Task: determine the pressure for which the lattice parameter b of HgMo4Pb (C2/m) equals 3.296 Å to within 0.002 Å, using PBEsol calculations in VASP. Restrict the search to 0, 3, 6 and 12 GPa, since these are the only settings at which runs can be carried out.

The first run, at 0 GPa, gives 3.318 Å. The current result is too high. Given that pressure usually shortens the lattice parameters, 3 GPa is the sensible next choice, and it yields 3.306 Å. A straight line through the two latest results meets the target near 5.5 GPa, so the next run is at 6 GPa: 3.295 Å. That lies within the tolerance, and the search is complete after three runs.